## Search over strain along [110] under uniaxial stress for a set minimum direct gap in Ba3HfSn2O9 (P4/mmm)

This brief seeks the strain along [110] under uniaxial stress that brings the minimum direct gap of Ba3HfSn2O9 (P4/mmm) to 3.536 eV within 0.001 eV, using HSE06@PBE in GPAW. The geometries used were relaxed with PBEsol in advance. Calculations are restricted to -1, -0.5, 0, +0.5 and +1 %, with no values in between.

Starting at 0 % gives 3.534 eV.

Too low, but a single run cannot show which way to go. A second run at +0.5 % gives 3.496 eV.

That moved away from the target. Going the other way, to −1 %, gives 3.539 eV.

The target lies between the results at −1 % and 0 %, so the next run is at −0.5 %, between them. It gives 3.537 eV.

This is within the tolerance, so the search ends.

For exactly 3.536 eV, interpolation between the runs gives a setting of about −0.333 %.